The question was at which shear strain between [0001] and [1-100] the minimum direct gap of KNaNb2O6 (R3m) reached 3.42 eV, within 0.02 eV. I answered it with calculations using HSE03 in VASP. The structures were not relaxed in these runs, as that had already been done with PBE. Runs were possible at 0, +1.2, +2.4 and +3.6 % and at no other settings.

The starting point was 0 %, and the run there gave 3.65 eV. The result from the first run, made at an end setting, was too high. Because no setting existed past that end, the search could only continue in one direction, and +2.4 % gave 3.41 eV. Since that was close enough to 3.42 eV, no further runs were needed.